**Crystals of space group F-43m that contain molybdenum: selection by elastic constant C44**

Among 10 crystals of space group F-43m that contain molybdenum, a crystal is sought whose elastic constant C44 equals 126.6 GPa, within 3.0 GPa. Each candidate is calculated in turn with PET-OMat-S in UPET. Known from earlier calculations, the volume per atom of the candidates is as follows.

| candidate | volume per atom (Å³) |
|---|---|
| TiNiWMo | 14.718 |
| HfCo4Mo | 12.726 |
| TaW2Mo | 16.472 |
| FeMo4S8 | 18.021 |
| GaMo4Te8 | 25.454 |
| TiAlCoMo | 14.325 |
| TiAlWMo | 15.691 |
| Co4WMo | 11.990 |
| TaCo4Mo | 12.294 |
| ZrTiIrMo | 16.650 |

Among crystals of space group F-43m that contain molybdenum, a larger volume per atom has mostly gone with a lower elastic constant C44 in earlier results. The choice of candidate follows this. For the first candidate, TiNiWMo, the elastic constant C44 comes out as 86.9 GPa. A smaller volume per atom is needed after this low result, and Co4WMo, at 11.990 Å³, is calculated next, giving 126.2 GPa. With this value inside the tolerance, the search is complete after two runs.